### Identifying a crystal with a specified ionisation energy among films that contain lithium

The question is which of 11 films that contain lithium has an ionisation energy within 0.050 eV of 4.885 eV. PBEsol calculations in GPAW are done for one candidate at a time.

Earlier calculations provide the band gap for all candidates, as listed below.

| candidate | crystal structure | film | band gap (eV) |
|---|---|---|---|
| LiAsSe2(010) | Cc | 10.8 Å | 0.8 |
| LiBiTeSe(100) | Pmn2_1 | 6.7 Å | 0.6 |
| LiGaSeS(100) | Pmn2_1 | 3.9 Å | 2.4 |
| Na3Li3I2Cl4(110) | P2/m | 3.5 Å | 3.8 |
| LiInAsCl(11-20) | R3m | 6.3 Å | 1.0 |
| LiTeH(110) | Pmc2_1 | 7.4 Å | 2.7 |
| LiZnSnAs2(11-20) | – | 8 Å, Zn at the surface | 0.2 |
| LiGaTe2(11-20) | R3m | 8.7 Å | 1.1 |
| Rb2LiRhCl6(10-10) | P-3m1 | 17.9 Å | 1.6 |
| LiGaSe2(110) | I-42d | 6.2 Å | 2.3 |
| LiBr(001) | rock salt | 8.3 Å | 4.9 |

For films that contain lithium, earlier results indicate that the ionisation energy is mostly higher when the band gap is larger. This rule guided the next choice. The first calculation is for Na3Li3I2Cl4(110) and gives 6.253 eV. The value exceeds the target. Next is LiBiTeSe(100), whose band gap is smaller, at 0.6 eV. The result is 4.898 eV. The search ends here, as this crystal fits the target. In total, two runs were made.